This section searches 8 crystals of the NiAs type for one with a lattice parameter a of 3.47 Å, within 0.03 Å, calculating one candidate at a time with MACE-MPA-0 in MACE. For each candidate, the table gives the known mean atomic mass.

```json
[
  {"candidate": "TiCu", "mean atomic mass (u)": 56},
  {"candidate": "GdAs", "mean atomic mass (u)": 116},
  {"candidate": "MgSe", "mean atomic mass (u)": 52},
  {"candidate": "PbTe", "mean atomic mass (u)": 167},
  {"candidate": "AuSn", "mean atomic mass (u)": 158},
  {"candidate": "NiSi", "mean atomic mass (u)": 43},
  {"candidate": "MgS", "mean atomic mass (u)": 28},
  {"candidate": "MgTe", "mean atomic mass (u)": 76}
]
```

Among crystals of the NiAs type, a higher mean atomic mass has mostly gone with a larger lattice parameter a in earlier results, and the search uses this as a guide.

A first calculation, for PbTe, yields a lattice parameter a of 4.59 Å. The next candidate, NiSi, has a lower mean atomic mass (43 u), as the last result was too high. It gives 3.48 Å. Since the result falls within the tolerance of the target, this crystal is the answer and the search ends.